What pressure puts the mean nearest-neighbour distance of CaMgSO (R3m) at 2.3913 Å? Within 0.0030 Å is good enough. We try settings one by one with PBEsol in GPAW. The choices are 0, 2.5, 5 and 7.5 GPa. Those are the only settings we can run.

At 0 GPa, the result is 2.4125 Å. That's our starting point. So far the value is too high. We know that pressure usually brings the atoms closer together. So the next setting is 5 GPa. It gives 2.3689 Å. A linear estimate from the last two runs says about 2.4 GPa. Closest available is 2.5 GPa. It gives 2.3898 Å. Close enough to 2.3913 Å. We can stop.